Search among films with (11-20) faces for a given electron affinity

The question is which of 11 films with (11-20) faces has an electron affinity of 4.4 eV, within 0.1 eV. The electron affinity is calculated for one candidate at a time with PBE+D3(BJ) in CP2K. All calculations start from structures previously relaxed with PBE. Each candidate's band gap, known from earlier calculations, appears in the following table.

| candidate | crystal structure | film | band gap (eV) |
|---|---|---|---|
| SnC(11-20) | wurtzite | 3.6 Å, H-capped | 3.8 |
| CsBiF6(11-20) | R-3 | 8.2 Å | 2.8 |
| GeSn4C3(11-20) | R3m | 3.8 Å | 0.6 |
| GaAlAs2(11-20) | R3m | 4.1 Å | 1.7 |
| MgZnO2(11-20) | P3m1 | 6.6 Å | 2.2 |
| In2TeC(11-20) | R3m | 6.0 Å | 0.3 |
| ZnCdO2(11-20) | R3m | 5.1 Å | 1.1 |
| In2BAs3(11-20) | P3m1 | 6.1 Å | 0.3 |
| GaIn4P5(11-20) | R3m | 8.3 Å | 1.3 |
| GaInAs2(11-20) | P3m1 | 4.2 Å | 1.8 |
| GaInAsN(11-20) | R3m | 3.7 Å | 1.2 |

Guiding the choice is a trend seen in earlier results for films with (11-20) faces, where a larger band gap mostly goes with a smaller electron affinity.

For MgZnO2(11-20), the first candidate, the electron affinity comes out as 3.6 eV.

Since the result is below the target, the next candidate has a smaller band gap. The choice is GaIn4P5(11-20) (1.3 eV), which gives 4.1 eV.

Drawing a straight line through the two latest results gives a band gap of about 0.8 eV. Among the remaining crystals, GeSn4C3(11-20) (0.6 eV) is nearest, with a result of 4.3 eV.

Its value matches the target of 4.4 eV within the tolerance, so the search ends here.